At what pressure does the lattice parameter c of Li2TiMoO6 (P4/mmm) come to 7.81 Å, within 0.01 Å? This is settled by calculations with vdW-DF in SIESTA 5.4.2. No settings other than 0, 5, 10 and 20 GPa were accessible to the calculations.

The search starts at 10 GPa, which gives 7.66 Å. The result is too low, and because pressure usually shortens the lattice parameters, the search moves to 0 GPa, where the value is 7.81 Å. This is close enough to the target, and two runs suffice.